### Setting the minimum direct gap of ScAl3Ga4N8 (Pm) by adjusting the strain along [100] under uniaxial stress

This page records a search for the strain along [100] under uniaxial stress at which the minimum direct gap of ScAl3Ga4N8 (Pm) comes to 3.06 eV, with a tolerance of 0.01 eV. All runs use r2SCAN in VASP 6.6.1. The set of possible runs is fixed: -3, -2, -1 and 0 %.

At 0 %, the first value obtained is 3.20 eV.

The first run used the setting at one end of the range, and its value came out too high. That leaves only the settings on one side, so -1 % is tried next. It gives 3.16 eV.

The linear estimate based on the last two results is about -3.5 %, so the next run is at -3 %, the nearest available setting. It gives 3.06 eV.

The result lies within the tolerance, which ends the search after three runs.